Target: mean nearest-neighbour distance of TiH2 (fluorite) equal to 1.8900 Å (tolerance 0.0010 Å). Varied: pressure. Method: r2SCAN, GPAW. No runs are provided outside the set 0, 1.5, 3, 4.5 and 6 GPa.

The search starts at 0 GPa, which gives 1.9077 Å. The current value is too high. Since pressure usually brings the atoms closer together, the next setting is 1.5 GPa, which gives 1.9015 Å.

A straight line through the last two runs reaches the target at about 4.3 GPa. The nearest available setting is 4.5 GPa, which gives 1.8898 Å. That lies within the tolerance, so no further runs are made.